We search for the pressure that brings the lattice parameter a of ZnCdSeS (Pmm2) to 4.0153 Å within 0.0020 Å, using PBE+D3(BJ) in CP2K 2026.2. The setup permits calculations at 0, 0.5, 1 and 1.5 GPa and at no other settings.

Starting at 0 GPa, the result is 4.0265 Å.

The current result is too high, and pressure usually shortens the lattice parameters. The search therefore tries 0.5 GPa next and obtains 4.0144 Å. The target is met at 0.5 GPa, where the value is 4.0144 Å. The search uses two runs.